Choice of biaxial strain in the (0001) plane to reach a specified phonon-limited hole mobility at 300 K in the strained plane for Zr2SN2 (P-3m1)

The aim is to find the biaxial strain in the (0001) plane at which the phonon-limited hole mobility at 300 K in the strained plane of Zr2SN2 (P-3m1) reaches 164.06 cm²/(V s), to within 2.00 cm²/(V s). This is answered with PBEsol calculations in Quantum ESPRESSO. For the mobility, the bands were fitted to HSE06 in VASP, and the electron–phonon couplings come from a GGA in Quantum ESPRESSO. It should be borne in mind that the workflow permits runs at -1, 0, +1 and +2 % alone.

At 0 %, the starting point, the result is 195.30 cm²/(V s).

The value is too high. With only one point there is no indication of direction, so a second run follows at +1 %, giving 177.83 cm²/(V s).

Fitting a straight line to the last two results puts the target at roughly +1.8 %. The closest setting that can be used is +2 %, and it gives 164.21 cm²/(V s).

This is within tolerance of the target, so the search ends here.

The table below gives each of the runs described above, in the order in which they were completed.

```
strain (%)  phonon-limited hole mobility at 300 K in the strained plane (cm²/(V s))
0                                                                            195.30
1                                                                            177.83
2                                                                            164.21
```